The search covers 13 crystals of space group Pca2_1, looking for one with a lattice parameter c of 4.412 Å, within 0.060 Å. Each candidate is calculated separately with PBEsol in VASP 6.6.1.

What is known in advance is the mean atomic mass of each candidate, given in the following table.

| candidate | mean atomic mass (u) |
|---|---|
| ZrO2 | 41.1 |
| NaGeNO | 31.4 |
| HfO2 | 70.2 |
| PdPtS4 | 71.6 |
| PdPtSe4 | 102.9 |
| GaAlN2 | 31.2 |
| HfS2 | 80.9 |
| HfSe2 | 112.1 |
| AlBN2 | 16.5 |
| CdHgS2 | 94.3 |
| CdSnO3 | 55.8 |
| WMoC | 97.3 |
| LiGeNO | 27.4 |

Among crystals of space group Pca2_1, a higher mean atomic mass has mostly gone with a larger lattice parameter c in earlier results, and the search uses this to pick candidates. For CdHgS2, the first candidate, the result is 6.763 Å. The value is above the target, so the next choice is AlBN2, with a lower mean atomic mass of 16.5 u, and it gives 4.413 Å. This crystal meets the target, and the search stops here.